### Status of the search among crystals that contain nickel for a wanted maximum zone-centre phonon frequency without LO shift

Among 10 crystals that contain nickel, I am looking for one with a maximum zone-centre phonon frequency without LO shift of 350 cm⁻¹, within 6 cm⁻¹. I calculate the maximum zone-centre phonon frequency without LO shift one candidate at a time with PET-OMAD-S in UPET 0.3.1. The following table lists the known mean atomic mass for each candidate.

| candidate | mean atomic mass (u) |
|---|---|
| NiAs (NiAs type) | 67 |
| Ni2NCl (P-4m2) | 42 |
| MgInNi2 (Heusler) | 64 |
| Ga3Ni2 (P-3m1) | 65 |
| ScNiBi (half-Heusler) | 104 |
| NbNiSi (half-Heusler) | 60 |
| NiTe (NiAs type) | 93 |
| InNiSb (half-Heusler) | 98 |
| Al2NiCu (P4/mmm) | 44 |
| NiW3 (Cu3Au type) | 153 |

Among crystals that contain nickel, earlier results show that a higher mean atomic mass mostly goes with a lower maximum zone-centre phonon frequency without LO shift. I let this guide which candidate to try.

The first candidate is ScNiBi, with a maximum zone-centre phonon frequency without LO shift of 228 cm⁻¹. Since the result is too low, I moved to NiAs, whose mean atomic mass is lower at 67 u. The result is 295 cm⁻¹. The value is below the target. I therefore chose NbNiSi, with its lower mean atomic mass of 60 u, and got 300 cm⁻¹. The value is too low. So the next pick is Al2NiCu, whose mean atomic mass is lower, at 44 u. It gives 350 cm⁻¹. This crystal meets the target of 350 cm⁻¹, and I stopped the search here.